The target is an ionisation energy of 5.63 eV, with a tolerance of 0.10 eV, among 14 films with (110) faces. Each candidate is calculated separately with HSE06@PBE in GPAW 26.7.0. All geometries come from an earlier relaxation with PBE. Earlier calculations already provide the band gap of all candidates:

| candidate | crystal structure | film | band gap (eV) |
|---|---|---|---|
| Li2O(110) | antifluorite | 4.9 Å | 4.4 |
| LaOF(110) | half-Heusler | 10.2 Å | 5.1 |
| Li5H2I3(110) | – | 11 Å, H at the surface | 3.5 |
| SiC(110) | zinc blende | 13.9 Å, H-capped | 2.6 |
| BaTe(110) | rock salt | 7.5 Å | 1.6 |
| Na2LiGaAs2(110) | Cmce | 13.9 Å | 1.3 |
| CdS(110) | zinc blende | 6.3 Å | 2.6 |
| Na2BrF(110) | P4/mmm | 14.0 Å | 5.9 |
| CsTlBrCl(110) | P4mm | 13.7 Å | 4.1 |
| TaAlO4(110) | C2/m | 7.2 Å | 5.9 |
| MgO(110) | rock salt | 9.0 Å | 3.6 |
| Ge2N2O(110) | Imm2 | 5.9 Å | 2.6 |
| LiPN2(110) | I-42d | 8.1 Å | 4.4 |
| AgGaS2(110) | I-42d | 8.2 Å | 2.7 |

In earlier results for films with (110) faces, the band gap and the ionisation energy mostly rise together. A larger band gap therefore points to a higher ionisation energy, and that guides the choice. Starting with LiPN2(110), the calculated ionisation energy is 7.04 eV. To bring the value down, the next candidate has a smaller band gap: AgGaS2(110) (2.7 eV). The result is 6.80 eV. Too high. The next candidate is Na2LiGaAs2(110), whose band gap is smaller at 1.3 eV, and it gives 4.47 eV. From the last two results, the linear estimate is a band gap of about 2.0 eV. Among those left, BaTe(110) is nearest with 1.6 eV. It gives 4.07 eV. The result for BaTe(110) moved away from the target, against the rule of thumb, so the band gap is not all that matters here. The search goes on. Since the value falls short, a candidate with a larger band gap comes next. That is SiC(110) (2.6 eV), which gives 5.66 eV. That matches the target within the tolerance, so the search stops with this crystal.